Using r2SCAN+D3(BJ) in GPAW 26.7.0, we calculate the effective electron mass of 10 sheets that contain zirconium one by one until we find an effective electron mass of 0.418 mₑ within 0.010 mₑ. Before starting, it helps to collect what earlier calculations tell us about the band gap of each candidate:

```
candidate           form  band gap (eV)
Zr2HfSe6        3 layers            0.8
ZrS2            2 layers            1.5
ZrSeS           3 layers            0.9
ZrSn3Se8    single layer            0.6
ZrSn2S6     single layer            1.4
ZrHfTiS6    single layer            1.1
Zr2PtSnS8   single layer            1.2
ZrHf3Se3S5  single layer            1.1
ZrMo2O8     single layer            3.7
ZrHfSn2S8       2 layers            1.6
```

Among sheets that contain zirconium, a larger band gap has so far mostly gone with a larger effective electron mass. This guides the choice of the next candidate.

The first candidate is ZrMo2O8, and its effective electron mass comes out as 0.668 mₑ. The value exceeds the target. Next is ZrHfSn2S8, with a smaller band gap, namely 1.6 eV. The calculation gives 0.704 mₑ. The value for ZrHfSn2S8 departs from the target, contrary to the guide. The band gap is evidently not the only thing that matters, so we keep searching. Result above target. Next candidate ZrSn3Se8, whose band gap of 0.6 eV is smaller. It gives 0.313 mₑ. Drawing a straight line through the last two results, we expect the target at a band gap of roughly 0.9 eV. We take ZrSeS (0.9 eV) and obtain 0.490 mₑ. The linear estimate through the last two points is a band gap of about 0.8 eV. We calculate Zr2HfSe6, whose band gap of 0.8 eV is closest, and get 0.415 mₑ. After five runs, Zr2HfSe6 gives 0.415 mₑ and meets the target, so we stop.